Calculations (LDA, VASP) are used to find at which biaxial strain in its plane the band gap of GeSnSe2 (single layer) equals 1.00 eV, to within 0.02 eV. No settings other than 0, +1.2, +2.4 and +3.6 % can be run.

Starting at 0 %, a value of 0.61 eV is found. The first run was made at an end of the available range and gave a value that was too low, so only settings on one side remain. +2.4 % was run next and gave 0.87 eV.

A straight line through the last two runs reaches the target at about +3.6 %. The nearest available setting, +3.6 %, gives 0.99 eV. The result lies within the tolerance of the target, so the search was ended after three runs.